For YB2 (P6/mmm), I searched for the strain along [11-20] under uniaxial stress that gives a Fermi velocity of 6.06 ×10⁵ m/s within 0.01 ×10⁵ m/s, using PBEsol in SIESTA. There are no runs outside -3, -2, -1 and 0 %, so intermediate settings cannot be checked.

Starting at 0 % gives 6.15 ×10⁵ m/s. Too high at the extreme setting means the remaining settings are all on one side. The next run uses -2 % and returns 6.06 ×10⁵ m/s. That is within the tolerance of the target, so the search stops here after two runs.